The question is which of 10 crystals that contain silicon reaches an effective electron mass of 0.44 mₑ, within 0.04 mₑ. I compute the candidates one by one with rSCAN in VASP. The crystal structures had been relaxed with r2SCAN before these calculations. The table gives the band gap of each candidate, taken from earlier calculations.

| candidate | band gap (eV) |
|---|---|
| Si2GeSnO8 (Pm) | 3.09 |
| Sc2SiGeO7 (Cm) | 5.02 |
| Hf2SiGeO8 (I-4) | 5.22 |
| SiGe5N8 (R-3m) | 2.69 |
| Si3SnO8 (P-4m2) | 4.25 |
| HfAl4Si2GeO14 (Cm) | 4.64 |
| HfSi3Ge2N8 (C2) | 2.56 |
| SiGeAs2O (P2_1) | 1.15 |
| SiGeSn2O8 (Pmmm) | 2.03 |
| HfSi3O8 (P-4m2) | 5.23 |

My choice was guided by earlier results for crystals that contain silicon. In these, a larger band gap mostly comes with a larger effective electron mass.

The first candidate is SiGeAs2O, with an effective electron mass of 0.37 mₑ. To bring the value up, I pick SiGeSn2O8, with a larger band gap (2.03 eV), and get 0.25 mₑ. Contrary to the rule of thumb, SiGeSn2O8 took the value further from the target. The band gap clearly does not decide everything, and I go on. To bring the value up, I pick HfSi3Ge2N8, with a larger band gap (2.56 eV), and get 0.45 mₑ. So this crystal is the one I was looking for, found after three runs.